### Tuning the volume per atom of Zn2Hg2Te3Se (Pm) by biaxial strain in the (001) plane

For Zn2Hg2Te3Se (Pm) I look for the biaxial strain in the (001) plane that brings the volume per atom to 32.35 Å³ within 0.08 Å³. The runs are PBE calculations done in VASP. For this question I am restricted to runs at -2, -1, 0, +1 and +2 %.

The run at 0 % comes first and gives 31.52 Å³. So far the result is too low. It is known that stretching a crystal usually gives it more volume. This points me to +1 %, and that run gives 31.94 Å³. On a straight line through the last two runs the target lies at about +2.0 %, so I go to +2 %, the nearest setting on offer. It gives 32.36 Å³. This is within the tolerance, so I stop here.